Which of 12 films that contain zinc has an ionisation energy of 5.84 eV, within 0.08 eV? The ionisation energy is calculated for one candidate at a time, with PBEsol in GPAW. Table of band gaps, one per candidate, from earlier calculations:

| candidate | crystal structure | film | band gap (eV) |
|---|---|---|---|
| ZnS(11-20) | P6_3mc | 3.8 Å | 3.03 |
| Zn2PI(11-20) | R3m | 4.0 Å | 2.61 |
| SrZnAsF(100) | P4/nmm | 4.1 Å | 0.90 |
| ZnSiP2(11-20) | R3m | 3.8 Å | 1.51 |
| ZnBe2CdTe3Se(010) | Cm | 8.2 Å | 2.11 |
| ZnSiO3(001) | C2/m | 5.5 Å | 2.47 |
| ZnCdNCl(11-20) | R3m | 5.2 Å | 0.97 |
| CaZnCdSb2(11-20) | P3m1 | 9.1 Å | 0.71 |
| ZnSiBiAs(11-20) | R3m | 4.2 Å | 0.73 |
| Zn3AsP5(001) | – | 14 Å, As at the surface | 1.32 |
| MgZnTe2(11-20) | P3m1 | 6.6 Å | 2.20 |
| MgZn2CdO4(010) | – | 11 Å, Cd at the surface | 0.65 |

Earlier results for films that contain zinc show a trend. Those with a larger band gap mostly have a higher ionisation energy. This guides the choice of the next candidate.

1. Starting candidate: ZnCdNCl(11-20), with 5.03 eV.
2. Too low. So the next pick has a larger band gap. ZnSiP2(11-20), with 1.51 eV, gives 5.87 eV.

This is the crystal the search was for. The search ends.